To see where the mean nearest-neighbour distance of CrMoN2 (Pmm2) comes to 2.081 Å within 0.001 Å, I varied the biaxial strain in the (001) plane and calculated each case with PBE in VASP 6.6.1. The settings available to me are -1.5, -1, -0.5 and 0 %, and nothing in between.

At 0 %, the first result was 2.098 Å. The value so far was too high. Since stretching a crystal usually moves its atoms apart, I knew which side to go to, and the next run at −0.5 % gave 2.093 Å.

From a linear estimate based on the last two results, the target should lie near −1.70 %. I ran the closest available setting, −1.5 %, and got 2.081 Å. This is close enough to 2.081 Å, and the search ended with that run.